Choosing biaxial strain in its plane to set the minimum direct gap of BiSbTe3 (single layer)

The aim is to find the biaxial strain in its plane at which BiSbTe3 (single layer) has a minimum direct gap of 0.988 eV, to within 0.009 eV. I use LDA in FLEUR MaX-R8.1. The geometries come from an earlier relaxation with PBEsol. I can run calculations only at the following settings: -3, -1.5, 0, +1.5 and +3 %.

My first run is at -3 %. It gives 1.113 eV. My first run used the setting at one end of the range, and its result came out too high. That leaves only settings on one side, so I ran -1.5 % next, which gives 1.065 eV. A linear estimate from the two latest runs gives about +0.9 %. The closest setting I can use is +1.5 %. It gives 0.968 eV. Runs at -1.5 % and +1.5 % enclose the target, so I go to 0 %. It gives 0.993 eV. This meets the target within the tolerance, which ends the search after four runs.